**Finding the biaxial strain in the (001) plane that gives ZrSi2O6 (C222) a chosen volume per atom**

For ZrSi2O6 (C222), we search for the biaxial strain in the (001) plane that brings the volume per atom to 16.845 Å³, accepting any result within 0.030 Å³. All runs use LDA in VASP 6.6.1. Runs are available at -2.4, -1.2, 0, +1.2 and +2.4 % and at no other settings.

A first calculation at +2.4 % returns 17.155 Å³. The value obtained so far is too high. Since stretching a crystal usually gives it more volume, the next run uses 0 %, which gives 16.906 Å³. The result moved the right way but is still short of the target, so we go on to −2.4 %, which gives 16.600 Å³. The target lies between the results at −2.4 % and 0 %, so the next run is at −1.2 %, between them. It gives 16.758 Å³. The search ends without a match. The target of 16.845 Å³ falls between the results of −1.2 % and 0 %, which are adjacent among the available settings, yet neither comes within the tolerance. Of the two, 0 % is closer, at 16.906 Å³, and linear interpolation puts the target near −0.5 %.